Strain along [100] under uniaxial stress required for a target mean nearest-neighbour distance in Al2Ga2AsP3 (Pm)

Sought: the strain along [100] under uniaxial stress that gives Al2Ga2AsP3 (Pm) a mean nearest-neighbour distance of 2.368 Å ± 0.001 Å. Method: PBEsol. Program: VASP. Calculations are available only at -1.6, -0.8, 0, +0.8 and +1.6 %.

Starting at 0 %, the value obtained is 2.372 Å. The result is too high. The next setting, -1.6 %, was taken on the side indicated by the fact that stretching a crystal usually moves its atoms apart. It gave 2.362 Å.

A straight line through the last two results puts the target near -0.64 %. At -0.8 %, the nearest setting available, the value is 2.368 Å. The deviation from the target 2.368 Å is within the tolerance, so the search stops here.